### Searching sheets that contain tellurium for a given interlayer binding energy

The aim is to find, among 11 sheets that contain tellurium, a crystal whose interlayer binding energy is 0.519 J/m² to within 0.003 J/m². Candidates were calculated one after another using PBE+D3(BJ) in VASP 6.6.1.

Values of the layer spacing from earlier calculations are available for all candidates and are shown in the table.

| candidate | form | layer spacing (Å) |
|---|---|---|
| GaSbTeSe2 | turned 180°, Se over Se | 9.53 |
| BiSbTeSe2 | turned 180°, Se over Sb | 9.82 |
| ScSbTe3 | parallel, Te over Sb | 10.23 |
| ScBiTeSe2 | turned 180°, Te over Sc | 9.79 |
| NbTeSe | parallel, Se over Te | 7.07 |
| WTeS | turned 180°, S over Te | 7.07 |
| HfTeSe | turned 180°, Te over Te | 6.47 |
| MoTeSe | turned 180°, Se over Te | 7.26 |
| WTeSe | turned 180°, Te over a hollow | 6.77 |
| Sc2Te2Se | turned 180°, Te over Se | 10.35 |
| Sb2Te2Se | turned 180°, Te over Sb | 10.00 |

In earlier results for sheets that contain tellurium, crystals with a larger layer spacing have mostly shown a lower interlayer binding energy. This observation is used to choose among the candidates. A first calculation on ScSbTe3 yields 0.389 J/m². The value lies below the target. WTeSe, whose layer spacing is smaller at 6.77 Å, is therefore calculated next and gives 0.517 J/m². The result falls within the tolerance, so this crystal is the one that was looked for, and the search ends after two runs.